I want to find the biaxial strain in the (10-10) plane at which Si4Ge5Sn (R3m) has a volume per atom of 22.097 Å³, within 0.020 Å³. For this, I run PBEsol calculations in VASP 6.6.1. My calculations are restricted to the settings -1.5, -1, -0.5 and 0 %, so I cannot evaluate any value in between.

The first run, at 0 %, gives 22.567 Å³.

The last run left the value too high. Given that stretching a crystal usually gives it more volume, the next setting should be −1 %. With it I get 22.257 Å³.

I estimate the target at about −1.52 % with a straight line through the previous two runs. Running at −1.5 %, the nearest setting, I obtain 22.106 Å³.

The run at −1.5 %, with 22.106 Å³, meets the target of 22.097 Å³. The search is finished after three runs.